Which of these 14 crystals of four elements reaches a mean nearest-neighbour distance of 1.950 Å, to within 0.020 Å? To find out, we run MACE-MPA-0+D3(BJ) calculations in MACE, one crystal after another.

The table below lists the mean atomic mass of each candidate, which is already known.

```
candidate   structure  mean atomic mass (u)
Hf2BrN2Cl         R3m                    83
Ba2SrTi3O9         Pm                    43
Sr3HfTiO7        I4mm                    50
Ca2SiGeN4         I-4                    30
Mg2Zn4Se5S       P3m1                    61
Ba3SrNb2O9      P-3m1                    55
ZnAg2SiSe4        I-4                    78
ScZnGaO4         Imma                    35
SrMnWO6          P312                    47
Al5InAs2P4         P1                    44
ZrGe2SnO6         R3m                    45
SrAl2SnO6         R32                    36
ScAlIn2O6          R3                    40
Lu2InSbO6          R3                    68
```

Earlier results for crystals of four elements show that those with a higher mean atomic mass mostly have a larger mean nearest-neighbour distance. This guides which candidate to try next. Our first calculation is for ZnAg2SiSe4, with a result of 2.400 Å. That is too high, so we move to a crystal with a lower mean atomic mass: SrAl2SnO6, at 36 u. It gives 1.972 Å. From the last two results, a linear estimate gives a mean atomic mass of about 34 u. ScZnGaO4, at 35 u, is the closest remaining candidate, and the calculation gives 2.021 Å. For ScZnGaO4, the value went the wrong way despite the rule of thumb. The mean atomic mass does not tell the whole story. We need to come down, so we try Ca2SiGeN4, whose mean atomic mass of 30 u is lower. The calculation gives 1.937 Å. The result lies within the tolerance, which makes this crystal the answer.